### Identification of a crystal with a given Debye temperature among crystals that contain zinc

The search concerned 13 crystals that contain zinc. A Debye temperature of 367.4 K, with a tolerance of 8.0 K, was to be found, and the candidates were calculated one at a time at the PET-OMAD-S level with UPET. The volume per atom of each candidate is known from earlier calculations and is listed below.

```
candidate      structure  volume per atom (Å³)
Zn2TeSe              R3m                  25.2
Zn2Cu4SiGeS8          C2                  17.9
Mg2ZnCdHg2Te6     Pmn2_1                  32.9
Zn7Se6S             Imm2                  21.9
Zn3HgTeSe2S           Pm                  24.4
Zn2BeSe3           I-4m2                  20.5
ZnSiAs2            I-42d                  21.4
Y2ZnSe4           spinel                  26.1
Zn5CdTeSe3S2          Cm                  23.0
ZnBeHgTe3           P3m1                  28.0
ZnInBiTe             R3m                  33.0
ZnCd2Se3            P3m1                  26.2
KZnSb             P4/nmm                  27.9
```

The selection is guided by earlier results for crystals that contain zinc, in which a larger volume per atom mostly went with a lower Debye temperature.

The calculations began with Mg2ZnCdHg2Te6, whose Debye temperature came out as 153.7 K.

Since the last result was too low, a candidate with a smaller volume per atom was taken. For Zn2Cu4SiGeS8 (17.9 Å³), 362.9 K was obtained.

This crystal is therefore the one that was sought, and the search is ended.